**Which strain along [110] under uniaxial stress gives GaAgTe2 (I-42d) the transverse strain we want?**

The task is to find the strain along [110] under uniaxial stress at which GaAgTe2 (I-42d) has a transverse strain of -0.36 %, within 0.03 %. I use PBEsol in VASP for the calculations. I can only run the calculations at -1, -0.5, +0.5 and +1 %, so the answer must be picked from these settings.

The first calculation is at +0.5 %. It gives -0.17 %.

With the value too high, I look at what we know: a crystal that is stretched in one direction usually shrinks across it. This points me to +1 %, and that run gives -0.34 %.

This meets the target of -0.36 % within the tolerance, and the search stops.